This search looks for the biaxial strain in the (001) plane that gives BaSrTi2O6 (P4mm) a band gap of 3.999 eV. The tolerance is 0.008 eV. Each run uses PBE0+D3(BJ)-ATM in the unnamed plane-wave code. The geometries were not relaxed in these runs. They had been relaxed with PBE before. Settings are fixed in advance. They are -1.6, -0.8, 0, +0.8 and +1.6 %, and runs are possible at these only.

At 0 %, the first calculation gives 4.041 eV.

The value is too high. With only one run, the right direction is unclear. The second run, at -1.6 %, gives 4.133 eV.

A linear estimate from the last two runs points to about +0.73 %. The closest setting that can be used is +0.8 %. The result there is 4.002 eV.

The result meets the target of 3.999 eV within the tolerance. The search stops after three runs.

The table lists all runs described above. They appear in the order they were made.

```
strain (%)  band gap (eV)
0                   4.041
-1.6                4.133
0.8                 4.002
```